We search for the biaxial strain in the (001) plane that brings the band gap of NbVO5 (Cm) to 1.889 eV within 0.007 eV, using PBE in CP2K. Before these calculations, we relax the crystal structures with r2SCAN. Runs are available at -3.6, -2.4, -1.2 and 0 % and at no other setting.

The first run, at 0 %, gives 1.748 eV. The opening run at the edge of the range returns a value below the target. That leaves settings on one side only, and -1.2 % comes next, with a result of 1.833 eV. A straight line through the two latest points meets the target near -2.0 %. At -2.4 %, the closest available setting, we obtain 1.862 eV. The last two runs define a straight line that hits the target at about -3.5 %. We calculate at the nearest available setting, -3.6 %, which gives 1.893 eV. That meets the target of 1.889 eV within the tolerance, and the search stops after four runs.

The table that follows summarizes the runs above, ordered as we make them.

```
strain (%)	band gap (eV)
0	1.748
-1.2	1.833
-2.4	1.862
-3.6	1.893
```